**Locating a wanted density among crystals that contain silicon**

We look for the crystal among 10 crystals that contain silicon whose density is 3.470 g/cm³, within 0.200 g/cm³, and calculate the density of one candidate at a time with BLYP in VASP. Each candidate's mean atomic mass is known in advance, as the following table shows.

```
candidate  structure  mean atomic mass (u)
Si3SnO8         Immm                 27.58
SiGe            P3m1                 50.36
NbSiAs        P4/nmm                 65.30
Zr2TiSi2      P4/mbm                 57.30
Si2GeO6         C222                 24.98
ZrSi2O6         C222                 27.04
TiTaSi         P-62m                 85.63
HfSi2O6         C222                 36.74
HfTiSi         P-62m                 84.81
TiSi2O6         C222                 22.23
```

The search draws on a trend among crystals that contain silicon: in earlier results, those with a higher mean atomic mass mostly show a higher density.

First in line is TiTaSi, with a calculated density of 8.661 g/cm³.

Since the value is too high, the search moves to ZrSi2O6, whose mean atomic mass is lower at 27.04 u. Its result is 2.529 g/cm³.

A linear estimate calls for a mean atomic mass of about 36.03 u. The nearest candidate still untried is HfSi2O6, at 36.74 u, and its result is 3.481 g/cm³.

The search therefore ends with this crystal, after three runs.